To find, among 12 crystals that contain selenium, the one with a minimum direct gap of 2.6 eV, within 0.1 eV, I calculated the candidates one by one using HSE06 in VASP. I should add that the structures used here had already been relaxed with PBEsol.

The mean atomic mass, which did not need calculating, is given for each candidate in the table below.

```
candidate,mean atomic mass (u)
CdSn4Se5 (I4/m),98.2
CuBiSeO (P4/nmm),91.9
Cd2SeS (Pmc2_1),84.0
CdHgTeSe (P3m1),129.9
Cd3HgSe2S2 (P3m1),95.0
Zn3Te2Se (Imm2),88.4
ZnPb4Te4Se (R3m),148.4
Cd4Se3S (P-43m),89.8
MgPbTeSe (R3m),109.5
Mg2TeSe (R3m),63.8
ZnCd5SeS5 (P2),72.2
MgZnTeSe (Pmm2),74.1
```

Since earlier results for crystals that contain selenium show that a higher mean atomic mass mostly comes with a smaller minimum direct gap, I let this guide the choice.

The first candidate was Cd3HgSe2S2, with a minimum direct gap of 1.2 eV. Since the result was below the target, I moved to ZnCd5SeS5, with a lower mean atomic mass of 72.2 u, and got 2.2 eV. That is too low, so next I took a crystal with a lower mean atomic mass: Mg2TeSe, whose mean atomic mass is 63.8 u. It gave 2.6 eV. That matches 2.6 eV, so this crystal is the one the search was after.